This search concerns HfSe2 (CdI2 type): which biaxial strain in the (0001) plane brings its band gap to 0.27 eV, within 0.01 eV? Each run is a calculation with PBE+D3(BJ) in GPAW. Runs can be carried out at the following settings only: -0.75, 0, +0.75 and +1.5 %.

The search begins at 0 %, with a result of 0.24 eV. Since the result lies below the target and the direction is not yet known, a second run is made at +0.75 %, giving 0.27 eV. The target is 0.27 eV, and this result falls within the tolerance. The search ends after two runs.